Which of 11 crystals of three elements has a transverse speed of sound of 2.675 km/s, within 0.100 km/s? Candidates are calculated one by one with PBEsol in the unnamed plane-wave code.

Known in advance, the mean atomic mass of each candidate is listed below:

| candidate | structure | mean atomic mass (u) |
|---|---|---|
| Cu2AgRh | P3m1 | 84.47 |
| CuIrMo2 | Pmm2 | 111.92 |
| AgIr2W | P4/mmm | 169.04 |
| FeSbI | Pmn2_1 | 101.50 |
| TiCo2O4 | spinel | 32.82 |
| YSc5N6 | C2/m | 33.14 |
| TiNbC2 | P-3m1 | 41.20 |
| BaSrO2 | P-3m1 | 64.24 |
| Ta2NbN3 | Amm2 | 82.80 |
| VWO4 | I-4m2 | 49.80 |
| ZnAu2O4 | I4_1/amd | 74.76 |

Earlier results for crystals of three elements show that a higher mean atomic mass mostly goes with a lower transverse speed of sound. This guides the choice.

Starting with Ta2NbN3 gives 4.380 km/s. To bring the value down, the next candidate has a higher mean atomic mass: CuIrMo2 (111.92 u). It returns 2.994 km/s. The last result is above the target, so the search moves to a higher mean atomic mass. AgIr2W, with 169.04 u, gives 2.428 km/s. In total, three runs were made. Following the rule that guided the search, the results point to a mean atomic mass between 111.92 u and 169.04 u. No untried candidate has a mean atomic mass there. The closest one was AgIr2W, at 2.428 km/s. This ends the search without a match.